We want the Fermi velocity of WMo (CsCl type) to come to 6.29 ×10⁵ m/s, within 0.01 ×10⁵ m/s, by changing the biaxial strain in the (001) plane. Calculations with PBE+rVV10L in VASP show when it does. The choice is limited to -0.75, 0, +0.75 and +1.5 %, the only settings at which runs can be made.

At +1.5 %, the first result is 6.06 ×10⁵ m/s. The first result, taken at an end of the range, was too low. That leaves settings on one side only, so we go on with 0 %, which yields 6.27 ×10⁵ m/s.

We need to go further in the same direction. At −0.75 %, the result is 6.29 ×10⁵ m/s. This is within the tolerance, so the search stops here.